# Finding the strain along [100] under uniaxial stress that gives YScGaInN4 (P2/m) a chosen density

For YScGaInN4 (P2/m), the task is to find the strain along [100] under uniaxial stress at which the density equals 6.43 g/cm³ to within 0.01 g/cm³. The runs below are PET-MAD-S 1.6 calculations done in UPET 0.3.1. The set of allowed settings is limited to -1.6, -0.8, 0, +0.8 and +1.6 %.

The first run, at 0 %, gives 6.37 g/cm³.
To correct a value that is too low, we use the fact that stretching a crystal usually lowers its density. This leads to −0.8 %, and the run gives 6.40 g/cm³.
A linear estimate from the last two runs puts the target near −1.60 %. The nearest setting we can use is −1.6 %. It gives 6.43 g/cm³.
This meets the tolerance, and the search finishes.